Which of 8 films that contain palladium has a work function of 4.543 eV, within 0.040 eV? The work function is calculated with r2SCAN+D3(BJ)-ATM in the unnamed code, one candidate at a time. Previous calculations provide the following mean nearest-neighbour distance for the candidates.

```
candidate	crystal structure	film	mean nearest-neighbour distance (Å)
Pd4Mo(10-11)	R-3m	4.7 Å	2.591
PdPt(101)	P4/mmm	6.7 Å	2.713
CuPd3Sn4(10-10)	P-3m1	3.6 Å	2.564
Pd3PtTe2Se2(10-10)	–	7 Å, Se at the surface	2.671
Pd3PtTe4(10-10)	–	7 Å, Te at the surface	2.716
PdGe(001)	Pnma	6.2 Å	2.480
ZrPd7As2(100)	I4/mmm	8.1 Å	2.542
PdPt2(110)	I4/mmm	3.9 Å	2.691
```

For films that contain palladium, earlier results link a larger mean nearest-neighbour distance to a larger work function in most cases. Candidates are chosen with this in mind.

For PdPt(101), the first candidate, the work function is 5.494 eV.

Too high. A crystal with a smaller mean nearest-neighbour distance is chosen, ZrPd7As2(100) (2.542 Å), and gives 4.527 eV.

This matches 4.543 eV within the tolerance. The search ends here.